**Finding a crystal with the required band gap among crystals that contain selenium**

Task: among 12 crystals that contain selenium, identify one whose band gap is 1.4 eV to within 0.1 eV. The band gap is obtained with N12-SX calculations in VASP 6.6.1, one crystal at a time. The geometries used here come from relaxations with r2SCAN. Known values of mean atomic mass for the candidates:

```
candidate   structure  mean atomic mass (u)
MgSnSe3           R-3                 75.99
PbSe2          I4/mcm                121.71
PbSeS          P4/mbm                106.08
MgSiSe3           R-3                 57.86
IrSnSe         P2_1/c                129.97
TeSeO6            R-3                 37.82
InCuSe2         P-4m2                 84.08
Cu2SiSe3           Cc                 65.35
BeAg2SnSe4        I-4                 82.42
MgHfSe3           R-3                 87.94
SiSe2          P3_221                 62.01
MgTiSe3           R-3                 61.82
```

We are guided by earlier results for crystals that contain selenium: where the mean atomic mass is higher, the band gap is mostly smaller. First, IrSnSe: 1.0 eV. Too low, so PbSe2 is tried next, with its lower mean atomic mass of 121.71 u. Result: 0.3 eV. Contrary to the rule of thumb, PbSe2 took the result further from the target. The mean atomic mass alone does not decide the matter, and we go on. Since the value falls short of the target, we choose a lower mean atomic mass: BeAg2SnSe4 (82.42 u), which gives 1.4 eV. This crystal therefore meets the requirement, which ends the search.